The aim was a maximum zone-centre phonon frequency without LO shift of 310.3 cm⁻¹ for ScAs (rock salt), with a tolerance of 4.0 cm⁻¹, reached by varying the pressure. All runs were done in UPET 0.3.1 at the PET-OMAD-S level. Runs were available for 0, 5, 10 and 15 GPa, and only for these.

The search began at 0 GPa, which gave 235.2 cm⁻¹.

The value from the first run was too low. That run had used an extreme setting, so all remaining settings lay on one side of it, and 5 GPa came next, giving 263.1 cm⁻¹.

From the last two runs, a linear estimate placed the target near 13.5 GPa. Since 15 GPa was the closest available setting, it was used, giving 307.8 cm⁻¹.

Since this met the target within the tolerance, the search was complete after three runs.